There are 11 candidates, all crystals of space group I422. The goal is a mean nearest-neighbour distance of 3.075 Å, with a tolerance of 0.020 Å. Calculations use PBE in VASP 6.6.1, one crystal at a time. The mean atomic mass of all candidates is already at hand:

| candidate | mean atomic mass (u) |
|---|---|
| HgPdPb4 | 189 |
| Zr4CoHg | 104 |
| MnIn4Cu | 96 |
| LaGa3Te4 | 107 |
| LiCr2InF8 | 31 |
| Ta4CoNi | 140 |
| MnAl4Cu | 38 |
| Al4CuPt | 61 |
| Ta2Se8I | 102 |
| ZnAl4Pd | 47 |
| LuGa3Te4 | 112 |

For crystals of space group I422, mean atomic mass and mean nearest-neighbour distance tend to rise together. Earlier results show a higher mean atomic mass mostly paired with a larger mean nearest-neighbour distance. This steers the choice.

First up: Zr4CoHg, with a calculated mean nearest-neighbour distance of 2.811 Å.

Too low. Ta4CoNi, with a higher mean atomic mass of 140 u, comes next. It yields 2.572 Å.

Ta4CoNi breaks the rule of thumb. Its result lies further from the target. So the mean atomic mass is not all that counts. Since the value is too low, the next crystal needs a higher mean atomic mass. HgPdPb4 has a mean atomic mass of 189 u. Its calculated value is 3.077 Å.

This is the crystal sought. The search ends.